Calculations with r2SCAN in GPAW 26.7.0 are used to find a suitable share of In replaced by Al for In2AsP (Cm). The target is a mean nearest-neighbour distance of 2.5721 Å. The tolerance is 0.0090 Å. Only the settings 0, 16.7, 66.7, 83.3 and 100 % are available for runs.

The starting setting is 16.7 %. The calculated value there is 2.5313 Å. This value is too low. A single run does not show which direction raises it. A second run is therefore made at 0 %. It gives 2.5762 Å. The target of 2.5721 Å is reached within the tolerance. The search stops after two runs. Interpolation gives about 1.5 % as the setting for exactly 2.5721 Å.